For La2TiO5 (Pnma), we search for the biaxial strain in the (010) plane that brings the in-plane stress to -3.764 GPa, within 0.400 GPa. Each run uses r2SCAN in VASP. Only the settings -2, -1, +1 and +2 % are available for a run, and the search stays within them.

The search begins at -1 %, which gives -1.812 GPa.

At this point the value is too high. The next run uses -2 %, because more stretching needs more tensile stress, and it gives -3.671 GPa. The run at -2 % gives -3.671 GPa, which meets the target of -3.764 GPa. The search takes two runs.